Sought: the pressure at which LiNbNCl (P-6m2) has a change in volume per atom of -4.269 %, within 0.400 %. Calculated with PBEsol in VASP 6.6.1. Calculations can be run at 3, 6, 9 and 12 GPa only.

The first run, at 9 GPa, gives -9.754 %. The result lies below the target, and a single run gives no direction. The run at 12 GPa gives -11.822 %. Taking the last two runs as a straight line, the target falls at about 1.0 GPa. The closest setting available, 3 GPa, yields -4.315 %. This is within the tolerance. The search is complete after three runs.